We looked for the biaxial strain in the (100) plane that brings the minimum direct gap of Ge2SiN4 (I-42d) to 3.78 eV, with a tolerance of 0.01 eV, using LAK in VASP. Before these calculations, the crystal structures had been relaxed with r2SCAN. The runs were limited to -2.25, -1.5, -0.75 and 0 %, so no other settings were available to us.

The first run, at -2.25 %, gives 3.80 eV.

The value from the first run, at the extreme setting, was too high. With only one direction left to go, we moved on to -1.5 %. This run gave 3.78 eV. This meets the target of 3.78 eV within the tolerance, which ends the search.